We want to find the biaxial strain in the (0001) plane at which the band gap of TiSiC2 (R3m) reaches 1.52 eV, within 0.01 eV. We answer this with calculations using r2SCAN in the unnamed code. Only the following settings are possible for the runs: -2, -1, 0, +1 and +2 %.

We begin with a run at 0 %. It gives 1.55 eV. The value is too high. With only one run, we do not know which direction helps. We try −1 % next and get 1.52 eV. This is within the tolerance of the target, so the search ends.